**Choosing the biaxial strain in the (0001) plane for a wanted volume per atom of TiB2 (P6/mmm)**

The volume per atom of TiB2 (P6/mmm) should come to 7.937 Å³, within 0.030 Å³. Runs with PET-MAD-S 1.6 in UPET 0.3.1 search for the biaxial strain in the (0001) plane that gives it. Calculations can be done at -4.5, -3, -1.5 and 0 % and at no other settings.

The search starts at 0 %, which gives 8.538 Å³. The value so far is too high. Since stretching a crystal usually gives it more volume, the next run uses -1.5 %, which gives 8.302 Å³. A straight line through the two latest runs hits the target at about -3.8 %. At -4.5 %, the nearest available setting, the result is 7.951 Å³. That is close enough to the target of 7.937 Å³, and the search stops after three runs.

The runs described above are listed below in the order they were made.

| strain (%) | volume per atom (Å³) |
|---|---|
| 0 | 8.538 |
| -1.5 | 8.302 |
| -4.5 | 7.951 |